The band gap of MgSiN2 (I-42d) should come to 2.53 eV, give or take 0.04 eV. We vary the thickness of a film with (110) faces and compute the band gap with PBE in VASP. The relaxed structures come from PBEsol. The search is limited to 4.9, 8.1, 11.4 and 14.7 Å. Runs at other settings are not possible.

A first calculation at 14.7 Å returns 2.75 eV. The first run used an end setting and gave a value that was too high. Only settings on one side remain. The next is 11.4 Å, which gives 2.69 eV. Still short of the target. We go on to 8.1 Å, which gives 2.52 eV. This lies within the tolerance of the target. The search took three runs.

Here are all the runs, in the order they were carried out.

```
thickness (Å)  band gap (eV)
14.7                    2.75
11.4                    2.69
8.1                     2.52
```